### Looking through crystals of space group P31m for the target shear modulus

Which of 12 crystals of space group P31m reaches a shear modulus of 156.52 GPa, within 6.00 GPa? We compute candidates one by one using GFN1-xTB in tblite.

The mean nearest-neighbour distances of the candidates come from earlier calculations and are listed below.

```
candidate,mean nearest-neighbour distance (Å)
AlGa5As6,2.4643
Si5PbC6,1.9509
Ga6As3P2N,2.3067
B6P5N,1.8188
In6As3P2N,2.4468
Al6SbAs3P2,2.3919
Cu6BrCl5,2.3914
B6AsP2N3,1.7134
Al6As3P2N,2.2230
Al5GaAs3P3,2.3918
Al5InP6,2.4139
Al6AsP5,2.3962
```

The choice follows a trend from earlier results: in crystals of space group P31m, the mean nearest-neighbour distance and shear modulus mostly move in opposite directions, so a larger mean nearest-neighbour distance points to a lower shear modulus.

We start with Al5InP6 and get 33.36 GPa. Since the value is too low, we try B6AsP2N3, which has a smaller mean nearest-neighbour distance (1.7134 Å). Result: 157.33 GPa. Target reached: B6AsP2N3 gives 157.33 GPa, after two runs.